## Identification of a crystal with a target band gap among crystals that contain indium

Among 11 crystals that contain indium, the one with a band gap of 1.06 eV, within 0.05 eV, was sought. The band gap was calculated for one candidate at a time at the PBE+SOC level with SIESTA 5.4.2. All calculations were performed on geometries previously relaxed with PBEsol. For each candidate, the mean atomic mass is already known and is given in the table below.

```
candidate    structure  mean atomic mass (u)
Ga2InP3          I-4m2                    58
AlInSbAs           R3m                    85
GaInSb2          P-4m2                   107
InAlN2             R3m                    42
Ga2In4As3N3         Cm                    72
GaInP2           P-4m2                    62
ScAl2In2N5         R3m                    40
SrAl2In2          Imm2                    74
Al2GaIn2N5         R3m                    42
Ga2In4As3P3         Cm                    76
Ga2InAsN2         P3m1                    60
```

The choice of the next candidate was based on earlier results for crystals that contain indium, according to which a higher mean atomic mass is mostly accompanied by a smaller band gap.

The calculation for AlInSbAs, chosen as the first candidate, yielded 0.00 eV. Since the value fell short of the target, InAlN2, with a lower mean atomic mass of 42 u, was calculated next, yielding 1.01 eV. Agreement within the tolerance was thereby obtained, and the search among the crystals was ended after two runs.